Tuning the minimum direct gap of ZrHfO4 (Cmmm) by biaxial strain in the (001) plane

To find the biaxial strain in the (001) plane that brings the minimum direct gap of ZrHfO4 (Cmmm) to 3.690 eV (within 0.009 eV), a series of PBEsol calculations was run in VASP 6.6.1. Only the following settings can be checked: -3, -2, -1 and 0 %.

At 0 %, the starting point, the result is 3.614 eV. Too low at the extreme setting means every candidate left lies on one side of it. The next run uses −2 % and returns 3.752 eV. Drawing a straight line through the last two results puts the target near −1.1 %. At −1 %, the nearest setting available, the result is 3.690 eV. The result meets the target (3.690 eV) within tolerance. Search complete.

The table below gives every run from this memo, in order of execution.

| strain (%) | minimum direct gap (eV) |
|---|---|
| 0 | 3.614 |
| −2 | 3.752 |
| −1 | 3.690 |